## Which of the crystals of three elements has the wanted elastic constant C13

Which crystal, of 12 crystals of three elements, reaches an elastic constant C13 of 131.57 GPa, within 5.00 GPa? Candidates are calculated singly with r2SCAN+rVV10 in VASP. Known values of the volume per atom, from earlier calculations:

\begin{tabular}{lrr}
\hline
candidate & structure & volume per atom (Å³) \\
\hline
HgCdTe2 & P4/mmm & 27.81 \\
GeSnN2 & R-3m & 12.83 \\
TiSiC2 & P-4m2 & 11.70 \\
NiSb2O6 & P-31m & 11.25 \\
SiGeSn2 & P-4m2 & 27.79 \\
Bi2Te2Se & R-3m & 33.09 \\
HfSiC2 & P-4m2 & 12.99 \\
ZrGeO4 & I-4m2 & 12.41 \\
Al4Se3S & P3m1 & 24.18 \\
Sc2Te2Se & R-3m & 27.60 \\
CdH2O2 & P-3m1 & 9.71 \\
SnPb3O6 & R3 & 16.59 \\
\hline
\end{tabular}

Earlier results for crystals of three elements suggest that a larger volume per atom usually comes with a lower elastic constant C13. The search uses this.

ZrGeO4 comes first. Its elastic constant C13 is 150.88 GPa.

Above the target. SnPb3O6 has a larger volume per atom, 16.59 Å³, and gives 39.78 GPa.

By a straight line through the two latest results, the target lies near a volume per atom of 13.14 Å³. HfSiC2, at 12.99 Å³, is nearest and gives 131.53 GPa.

This crystal meets the target of 131.57 GPa, and the search ends after three runs.